**Screening of crystals of space group R-3m for a target effective hole mass**

This section searches 13 crystals of space group R-3m for an effective hole mass of 0.33 mₑ within 0.04 mₑ, calculating one candidate at a time with WC in FLEUR. Before these calculations, the structures were relaxed with PBEsol.

The minimum direct gap of each candidate is known from earlier calculations and is listed in the following table.

| candidate | minimum direct gap (eV) |
|---|---|
| CaPbSe2 | 1.263 |
| ScInN2 | 2.527 |
| Sc3Al2N5 | 1.457 |
| KYSe2 | 2.607 |
| Ca2PCl | 1.644 |
| Ca2AsBr | 1.490 |
| SrPb3Se2S2 | 0.682 |
| YSc2InN4 | 1.520 |
| KYS2 | 2.884 |
| NaLaSe2 | 2.576 |
| Cs2O | 1.563 |
| SrPbSe2 | 1.359 |
| CaPb3Se2S2 | 0.602 |

Earlier results for crystals of space group R-3m show that those with a larger minimum direct gap mostly have a larger effective hole mass. This guides the choice of the next candidate.

For Sc3Al2N5, the first candidate, the calculation gives 0.46 mₑ. The value lies above the target. Choosing a smaller minimum direct gap, the next candidate is CaPbSe2 at 1.263 eV, giving 0.27 mₑ. Joining the two most recent results by a straight line indicates a minimum direct gap of about 1.324 eV. Among those left, SrPbSe2 (1.359 eV) lies nearest and gives 0.32 mₑ. The crystal thus meets the target of 0.33 mₑ, and no further candidate is examined.